Which biaxial strain in the (0001) plane gives ZrTaCN (P3m1) a volume per atom of 11.42 Å³? We accept any result within 0.01 Å³. To find out, we run PBE calculations in CP2K 2026.2. Only the following settings can be chosen for a run: -1.5, -1, -0.5 and 0 %.

At 0 %, the first calculation yields 11.68 Å³. The current value is too high. Here the physics helps, since stretching a crystal usually gives it more volume. The next setting is therefore −1 %. It gives 11.51 Å³. Let us use a straight line through the last two results. It suggests about −1.53 %. The closest setting we can run is −1.5 %. The result there is 11.42 Å³. This is within the tolerance. So the search stops here.

Let us gather all the runs in one place. The table below shows them in the order they were made.

```
strain (%),volume per atom (Å³)
0,11.68
-1,11.51
-1.5,11.42
```